Calculations with PBE in SIESTA 5.4.2 determine at which pressure the lattice parameter a of AlGaPN (R3m) reaches 3.45 Å within 0.01 Å. Computations were restricted to 0, 2.5, 5 and 10 GPa.

At 0 GPa, the first run yields 3.57 Å.
The value so far is too high. Since pressure usually shortens the lattice parameters, the next setting is 2.5 GPa, which gives 3.53 Å.
Continuing in the same direction to 10 GPa gives 3.45 Å, as the last step was not large enough.
This meets the target within tolerance, which ends the search.